We want to find the pressure at which Si3SnO8 (R3m) has a lattice parameter c of 27.11 Å, to within 0.02 Å, using rigid-ion Morse calculations in LAMMPS. Calculations are available only at the following settings: 0, 2.5, 5 and 7.5 GPa.

At 7.5 GPa, the first run gives 26.99 Å. With the result too low, we can rely on a simple physical fact: pressure usually shortens the lattice parameters. The setting that this suggests next is 2.5 GPa, and it gives 27.23 Å.

The last two runs, joined by a straight line, suggest about 5.0 GPa. We therefore try 5 GPa, the nearest available setting, which gives 27.10 Å. This is close enough to 27.11 Å to end the search, which took three runs in total.